Which of 10 films with (001) faces has a surface energy of 0.8 J/m², within 0.1 J/m²? This is answered by calculating the surface energy of one candidate at a time, with vdW-DF-cx in SIESTA. The table below lists the mean nearest-neighbour distance of each candidate, taken from earlier calculations.

```
candidate     crystal structure    film  mean nearest-neighbour distance (Å)
NaCl(001)             rock salt   5.6 Å                                 2.82
LuBi(001)             rock salt   9.2 Å                                 3.02
AlAu2(001)               I4/mmm  13.1 Å                                 2.75
SnO2(001)                rutile   8.0 Å                                 2.04
ZnO(001)              rock salt  10.7 Å                                 2.13
Pd(001)                     fcc  11.7 Å                                 2.74
Al4Ni3(001)                C2/m   4.5 Å                                 2.41
CdSb(001)                  Pbca  12.7 Å                                 2.81
Ba2SnO4(001)             I4/mmm   6.6 Å                                 2.30
MgO(001)              rock salt  10.5 Å                                 2.12
```

Within films with (001) faces, previous results show an opposite trend between the two properties: as the mean nearest-neighbour distance increases, the surface energy mostly decreases. The next candidate is chosen with this in mind. Al4Ni3(001) is calculated first, with a result of 1.9 J/m². The last result is too high, so a crystal with a larger mean nearest-neighbour distance is next: LuBi(001), whose mean nearest-neighbour distance is 3.02 Å. It gives 0.8 J/m². This crystal meets the target of 0.8 J/m², which ends the search.